A target mean nearest-neighbour distance among crystals that contain molybdenum

Among 13 crystals that contain molybdenum, one with a mean nearest-neighbour distance within 0.030 Å of 2.684 Å is sought. Calculations with AM05 in SIESTA 5.4.2 are run for one candidate at a time. Known values of mean atomic mass for all candidates are listed here.

```
candidate,mean atomic mass (u)
Sr2MoO4 (I4/mmm),47.9
NbMoSiC (Pmn2_1),57.2
Ta2Mo2Si7Ge (Imm2),68.6
Tl4MoS4 (P-43m),115.7
WMo3N4 (P6_3mc),66.0
ZrMo5N6 (C2/m),54.6
HfW2MoO8 (P2/m),64.2
AlMoN2 (P3m1),37.7
W5Mo3 (P2),150.9
NbMo2 (CdI2 type),94.9
Ba2NiMoO6 (Fm-3m),52.5
W2MoO9 (P-3m1),50.6
Cr2MoO9 (P4/mmm),28.7
```

Among crystals that contain molybdenum, a higher mean atomic mass has mostly gone with a larger mean nearest-neighbour distance in earlier results, and the search uses this as a guide.

Starting with Cr2MoO9, the calculation gives 1.814 Å. Too low. The search turns to Tl4MoS4, whose mean atomic mass of 115.7 u is higher, and finds 2.690 Å. This crystal is the one that was looked for, found after two runs.